### The biaxial strain in the (100) plane at which Si3Ge4Sn (Cm) reaches a given mean nearest-neighbour distance

We seek the biaxial strain in the (100) plane at which Si3Ge4Sn (Cm) has a mean nearest-neighbour distance of 2.426 Å, to within 0.002 Å, and determine it with PBEsol calculations in the unnamed code. For this question the available settings are -1.5, -0.75, 0, +0.75 and +1.5 %, and the answer must be drawn from among them.

A first calculation at +1.5 % yields 2.442 Å. It helps here to recall that stretching a crystal usually moves its atoms apart. The value obtained so far is too high, so the next run uses 0 %, on the side this indicates, and yields 2.426 Å. The result meets the target of 2.426 Å within the tolerance, which ends the search after two runs.